Among 13 films that contain silicon, a crystal with an ionisation energy of 8.180 eV, within 0.200 eV, was sought. Candidates were calculated one after another using PBE in VASP 6.6.1. For each candidate, mean nearest-neighbour distance was available from earlier calculations and is shown here.

| candidate | crystal structure | film | mean nearest-neighbour distance (Å) |
|---|---|---|---|
| SiO2(0001) | P3_121 | 5.5 Å | 1.58 |
| ZrSiO4(110) | I4_1/amd | 9.4 Å | 1.73 |
| Lu2Si2O7(110) | C2/m | 5.3 Å | 1.73 |
| SnSiO4(110) | I4_1/amd | 9.3 Å | 1.74 |
| ZnSiN2(100) | Pna2_1 | 13.2 Å | 1.79 |
| Cd2SiO4(010) | Pbam | 14.6 Å | 1.94 |
| Si3GeO8(010) | Immm | 9.1 Å | 1.76 |
| TiPtSiGe(100) | Pmn2_1 | 3.7 Å | 2.43 |
| MgSiN2(110) | I-42d | 9.8 Å | 1.81 |
| TiSiC2(11-20) | P3m1 | 6.4 Å | 1.88 |
| SiPbC2(11-20) | P6_3mc | 6.8 Å | 1.82 |
| Mg4SiGe(11-20) | R-3m | 4.5 Å | 2.70 |
| Cd2Si2As3P(11-20) | – | 8 Å, P at the surface | 2.38 |

The choice was guided by earlier results for films that contain silicon: in most of them, a larger mean nearest-neighbour distance came with a lower ionisation energy.

1. The search began with MgSiN2(110), whose ionisation energy came out as 5.299 eV.
2. To bring the value up toward the target, SiO2(0001) was taken next for its smaller mean nearest-neighbour distance of 1.58 Å. The result was 8.290 eV.

Its result lay close enough to the target of 8.180 eV, so this was the crystal that was looked for.